# Search over biaxial strain in the (001) plane for a set mean nearest-neighbour distance in HfN (rock salt)

Question: which biaxial strain in the (001) plane brings the mean nearest-neighbour distance of HfN (rock salt) to 2.2285 Å, within 0.0030 Å? Method: r2SCAN in the unnamed code. The choice of setting is limited to -2.4, -1.6, -0.8 and 0 %.

The first calculation is done at 0 %. It gives 2.2627 Å. The value so far is too high. It is known that stretching a crystal usually moves its atoms apart. The next setting is therefore -1.6 %. It gives 2.2265 Å.

This is within the tolerance of the target. The search ends. The setting for exactly 2.2285 Å is about -1.512 %, by interpolation between runs.